## A search over thickness of a film with (110) faces for a given band gap in TiO2 (I4_1/amd)

At what thickness of a film with (110) faces does the band gap of TiO2 (I4_1/amd) come to 2.287 eV, within 0.020 eV? Calculations with RPBE in Quantum ESPRESSO 7.5 will settle this. The structures used here were not relaxed with the same method. They had been relaxed earlier with PBEsol. We should keep in mind that runs can only be made at the following settings: 4, 6.7, 9.3 and 12 Å.

The first run, at 12 Å, gives 2.337 eV.
With the first run at one end of the range and its value too high, there is only one direction left to search. 9.3 Å comes next and yields 2.334 eV.
That moved toward the target without reaching it. The next run is further on, at 4 Å, and gives 1.937 eV.
The target is enclosed by the runs at 4 Å and 9.3 Å. A run at 6.7 Å, between the two, gives 2.289 eV.
This result is within the tolerance, so the search is finished.